We screen 11 silicon vacancies in crystals that contain tin for a defect formation energy of 0.89 eV, with a tolerance of 0.08 eV. Each calculation uses LDA in CP2K 2026.2 and treats a single candidate.

Earlier calculations give the outward shift of the neighbours of each candidate, as listed below.

| candidate | crystal structure | defect | mean outward shift of neighbours (Å) |
|---|---|---|---|
| Si6Ge7Sn | R3 | Si vacancy (site 1 of 2), cell of 27 atoms | -0.30 |
| Si4Ge5Sn | R3m | Si vacancy (site 1 of 4), cell of 29 atoms | -0.26 |
| SiGeSn | P3m1 | Si vacancy (next to 3 Si and 1 Sn), cell of 23 atoms | -0.47 |
| Si3Ge4Sn | P3m1 | Si vacancy (site 1 of 3), cell of 31 atoms | -0.08 |
| Si5Ge2SnC4 | Cm | Si vacancy (site 2 of 5), cell of 23 atoms | -0.46 |
| Si4Ge3Sn | P3m1 | Si vacancy (next to 1 Ge and 3 Si), cell of 31 atoms | -0.55 |
| Si2Ge3Sn | P3m1 | Si vacancy (site 2 of 4), cell of 47 atoms | -0.55 |
| Si2GeSn | Pmm2 | Si vacancy (next to 2 Ge and 2 Si), +1.5% biaxial strain in the (001) plane, cell of 31 atoms | -0.22 |
| Si14GeSn | P-42m | Si vacancy (site 5 of 5), cell of 31 atoms | -0.14 |
| Si3Sn | P-6m2 | Si vacancy (next to 1 Si and 3 Sn), cell of 31 atoms | -0.30 |
| Si5Ge3SnC3 | Cm | Si vacancy (site 1 of 5), cell of 23 atoms | 0.18 |

Previous results on silicon vacancies in crystals that contain tin indicate that the defect formation energy is mostly higher where the outward shift of the neighbours is larger. The search relies on this trend.

Our first candidate, the Si vacancy in SiGeSn, yields 1.62 eV.

The value lies above the target, so we move to a smaller outward shift of the neighbours. The Si vacancy in Si4Ge3Sn has -0.55 Å and gives 0.92 eV.

This lies within the tolerance, so this crystal is the one looked for.